**Search over pressure for a target density of NiO (rock salt)**

At which pressure does the density of NiO (rock salt) reach 6.846 g/cm³, within 0.030 g/cm³? Calculations with rigid-ion Morse in LAMMPS are used to find it. Runs are possible at 0, 5, 10, 15 and 20 GPa only.

At 0 GPa, the result is 6.746 g/cm³. Value too low. The correction follows from the fact that pressure raises the density, so 5 GPa is run next and gives 6.912 g/cm³. The search ends without a match. Interpolating linearly between 0 GPa and 5 GPa puts 6.846 g/cm³ near 3.0 GPa, but no available setting lies there. 5 GPa comes closest, at 6.912 g/cm³.